### Films with (100) faces that contain nitrogen: selection by work function

Objective: a work function of 3.283 eV ± 0.080 eV among 8 films with (100) faces that contain nitrogen. Method: LDA in Quantum ESPRESSO 7.5, one candidate per run. Starting point: mean nearest-neighbour distance per candidate, from earlier calculations.

\begin{tabular}{lrrr}
\hline
candidate & crystal structure & film & mean nearest-neighbour distance (Å) \\
\hline
WMoN2(100) & Pnnm & 9.8 Å & 2.098 \\
P3N5(100) & Imm2 & 6.5 Å & 1.627 \\
ZrTiN(100) & Pmn2\_1 & 6.3 Å & 2.015 \\
YSc5N6(100) & C2/m & 4.8 Å & 2.066 \\
Cu2IN(100) & I-4m2 & 7.1 Å & 1.982 \\
Y2Sc2InN5(100) & C2/m & 9.4 Å & 2.129 \\
HfTi5N6(100) & C2/m & 9.0 Å & 2.037 \\
Sc3AlIn2N6(100) & C2/m & 4.7 Å & 2.071 \\
\hline
\end{tabular}

Guiding rule, from earlier results for films with (100) faces that contain nitrogen: the mean nearest-neighbour distance and the work function mostly move in opposite directions, so a larger mean nearest-neighbour distance points to a smaller work function.

Run 1: HfTi5N6(100), 3.531 eV. Too high. Moving to a larger mean nearest-neighbour distance, Sc3AlIn2N6(100) (2.071 Å) is calculated and yields 4.166 eV. Against the rule of thumb, the result for Sc3AlIn2N6(100) increased the distance to the target. Mean nearest-neighbour distance does not account for everything, so further candidates are calculated. Since the result is above target, Y2Sc2InN5(100) is chosen for its larger mean nearest-neighbour distance of 2.129 Å. It gives 3.315 eV. This crystal meets the target, and no further candidates need to be checked.